## A target minimum direct gap among crystals that contain selenium

Which of 12 crystals that contain selenium has a minimum direct gap of 0.80 eV, within 0.06 eV? We answer this one candidate at a time. Each calculation uses MS2 in GPAW. Before these calculations, the structures had been relaxed with PBE. The mean atomic mass is known for all candidates. The table gives it.

| candidate | structure | mean atomic mass (u) |
|---|---|---|
| Na3PSe4 | P-42_1c | 52 |
| ZnCdSeS | P3m1 | 72 |
| KAuSeO6 | P312 | 46 |
| CaTiSeO2 | P4/mmm | 40 |
| MgCd2SeS2 | P3m1 | 65 |
| MgZn2Se3 | P3m1 | 65 |
| Pb3Se2S | P-3m1 | 135 |
| ZnCd2SeS2 | P3m1 | 72 |
| NaLiSc2Se4 | P4/mmm | 54 |
| K2CdSiSe4 | I-4 | 67 |
| MgZnSeS | P3m1 | 50 |
| ZrSe2 | P4_2/nmc | 83 |

We limit the rule to crystals that contain selenium. For these, earlier results show that a higher mean atomic mass mostly means a smaller minimum direct gap. The next candidate is chosen accordingly. Pb3Se2S is calculated first. Its minimum direct gap is 0.49 eV. The value falls short of the target. We pick a lower mean atomic mass. ZnCdSeS has 72 u and yields 0.97 eV. A straight line through the last two results puts the target at a mean atomic mass of about 94 u. Among those left, ZrSe2 comes nearest, at 83 u. It gives 0.78 eV. This crystal fits. The search is complete after three runs.